For AlIn3As2P2 (Pmm2), the aim is to find the biaxial strain in the (001) plane at which the band gap comes to 0.25 eV, within 0.01 eV, using LDA calculations in SIESTA 5.4.2. Relaxed structures were taken from a prior step with PBE. Only the settings -3, -1.5, 0, +1.5 and +3 % were available for the runs.

The first run, at 0 %, gives 0.29 eV. This is too high, and a single run does not show which way to go, so a second run is made at +3 %. It gives 0.19 eV. Drawing a straight line through the last two results puts the target at about +1.2 %, so the next run is at +1.5 %, the nearest setting available. It gives 0.25 eV. With this value inside the tolerance, the search is complete after three runs.

All of the runs described so far are summarised below, in the sequence in which they were performed.

| strain (%) | band gap (eV) |
|---|---|
| 0 | 0.29 |
| 3 | 0.19 |
| 1.5 | 0.25 |